# Selection of a crystal with a target maximum zone-centre phonon frequency without LO shift from crystals that contain palladium

The aim is to identify which of 10 crystals that contain palladium has a maximum zone-centre phonon frequency without LO shift of 245.92 cm⁻¹ within 4.00 cm⁻¹. Candidates are calculated one after another with EAM in LAMMPS. The following table lists the volume per atom of every candidate, as known from earlier calculations.

| candidate | structure | volume per atom (Å³) |
|---|---|---|
| TaPd8 | I4/mmm | 15.1 |
| Fe4NiPd2Pt | C2/m | 12.7 |
| AlPd7 | Fm-3m | 14.9 |
| Au5Pd3 | I4/mmm | 16.1 |
| Fe9CoPd2 | P4/mmm | 12.1 |
| Co3Pd3PtW | P-4m2 | 13.7 |
| CoNi2Pd3 | Amm2 | 13.2 |
| Fe2CoPd5 | P4/mmm | 13.7 |
| CoNiPd2 | P3m1 | 13.2 |
| Co2PdPt | Pmmm | 13.0 |

Candidates are selected using a trend found in earlier results for crystals that contain palladium: those with a larger volume per atom mostly have a lower maximum zone-centre phonon frequency without LO shift. The calculation of TaPd8 is carried out first and gives 182.21 cm⁻¹. A smaller volume per atom is sought in the next candidate because the last result lies below the target. This leads to CoNi2Pd3, with 13.2 Å³, which gives 242.19 cm⁻¹. This is within the tolerance around the target of 245.92 cm⁻¹, so this crystal is the one sought. The search is ended after two runs.